Finding a crystal with a given formation energy among crystals that contain nickel

The aim is to find which of 11 crystals that contain nickel has a formation energy of -1.920 eV/atom, within 0.070 eV/atom. The formation energy is calculated with PBE in VASP, one candidate at a time. The table below gives the mean nearest-neighbour distance of each candidate, taken from earlier calculations.

| candidate | mean nearest-neighbour distance (Å) |
|---|---|
| Ni6Si2Ge (P-62m) | 2.36 |
| Ni6WMo (P-6m2) | 2.54 |
| CoNiRu (P3m1) | 2.52 |
| HfTiNi2O6 (R3) | 1.98 |
| Ni3Si (Cu3Au type) | 2.48 |
| Ni2PdPt (P2/m) | 2.63 |
| TiNiSi (Pnma) | 2.40 |
| Ni4Pt3 (C2/m) | 2.53 |
| AlFeNi6 (P4/mmm) | 2.50 |
| HfNiSn (half-Heusler) | 2.65 |
| Al2NiMo (Heusler) | 2.61 |

Previous work on crystals that contain nickel indicates that a larger mean nearest-neighbour distance usually accompanies a higher formation energy. This relation helps decide which candidate to try next. The first candidate is Ni6WMo, and its formation energy comes out as -0.043 eV/atom. The result lies above the target, so the next choice is HfTiNi2O6, with a smaller mean nearest-neighbour distance of 1.98 Å. This gives -2.193 eV/atom. The value is below the target. The next candidate therefore has a larger mean nearest-neighbour distance: Ni6Si2Ge, at 2.36 Å, gives -0.453 eV/atom. The search for a crystal with a target of -1.920 eV/atom stops here without a result. Judging from the computed values and the guiding rule, such a crystal would need a mean nearest-neighbour distance between 1.98 Å and 2.36 Å, and no candidate left to try lies in that interval. The nearest value came from HfTiNi2O6, which reached -2.193 eV/atom.